Runs with PBEsol in VASP were made to find the pressure at which Co (hcp) had a c-axis Drude plasma energy of 6.90 eV, within 0.01 eV. The workflow allowed runs at 0, 2.5, 5, 7.5 and 10 GPa and at no other settings.

The first run, at 0 GPa, gave 6.76 eV. A value that was too low came from the first run, which had used the setting at the end of the range. The search therefore continued with 5 GPa on the only side left, and this run gave 6.82 eV. The last two runs, joined by a straight line, pointed to about 11.7 GPa. At 10 GPa, the closest available setting, the result was 6.90 eV. With the result within the tolerance around the target of 6.90 eV, the search was complete after three runs.